# Candidate crystals that contain indium for a prescribed Young's modulus

Among 12 crystals that contain indium, the aim is to find one with a Young's modulus of 89.1 GPa, within 6.0 GPa. The Young's modulus is calculated with MACE-MPA-0+D3(BJ) in MACE 0.3.16, one candidate at a time. The formation energy of every candidate is known from earlier calculations. The following table collects these values.

```
candidate,structure,formation energy (eV/atom)
Lu2InSbO6,R3,-2.704
Al2In3As5,Cm,-0.262
Ga3InSe2S2,P3m1,-0.619
ScIn2Cu3O6,C2/m,-1.661
In3TlCdAs4Se,R3m,-0.186
Lu2GaInO6,P-6m2,-2.915
In6SbAsP4,Cm,-0.151
ScInO3,R3c,-2.759
Sc2Al2InN5,R3m,-1.282
InBi4SbTe9,Cm,-0.234
In2SeS,P-6m2,-0.553
ScInN2,R3m,-0.880
```

Among crystals that contain indium, a higher formation energy mostly goes with a smaller value of the Young's modulus, according to earlier results. The search uses this relation.

Lu2GaInO6 is calculated first. The result is 174.9 GPa.

Since the result is too high, a candidate with a higher formation energy is chosen. ScIn2Cu3O6 has a formation energy of −1.661 eV/atom and gives 91.4 GPa.

This crystal is therefore the one sought, and the search ends.